## Screening crystals of space group P6_3mc for band gap

Which of 10 crystals of space group P6_3mc has a band gap of 1.18 eV, to within 0.10 eV? The band gap is obtained candidate by candidate from r2SCAN calculations in GPAW 26.7.0.

Values of formation energy for the candidates, obtained in earlier calculations, are collected in the table below.

```
candidate  formation energy (eV/atom)
ZnO                            -1.628
YAuGe                          -0.941
YTeCl                          -2.016
Li2SeS                         -1.032
CdHClO                         -1.275
KSnP                           -0.460
Si3GeC2                         0.227
Ba3AlPO7                       -2.959
CsTaS3                         -1.388
CuGeSN                          0.707
```

Earlier results for crystals of space group P6_3mc show that those with a higher formation energy mostly have a smaller band gap. This trend guides the choice of candidates. Calculated first, YAuGe has a band gap of 0.00 eV. This is too low, so a crystal with a lower formation energy is taken next: ZnO, whose formation energy is -1.628 eV/atom. It gives 1.17 eV. This crystal thus meets the target of 1.18 eV within the tolerance and ends the search after two runs.